**Dependence of the band gap of BaGeO3 (P2_12_12_1) on share of Ge replaced by Si**

For BaGeO3 (P2_12_12_1), the share of Ge replaced by Si is sought at which the band gap comes to 3.71 eV, with a tolerance of 0.02 eV. The runs are PBEsol calculations performed in Quantum ESPRESSO 7.5. The set of settings at which runs are possible is limited to 0, 25, 50, 75 and 100 %.

The first run, at 50 %, gives 3.97 eV. This exceeds the target. To establish which way the value changes, a second run is made at 75 %, with the result 4.17 eV. A straight line through the last two runs reaches the target at about 17 %. The nearest available setting, 25 %, gives 3.70 eV. The target, 3.71 eV, is thus reached within the tolerance after three runs.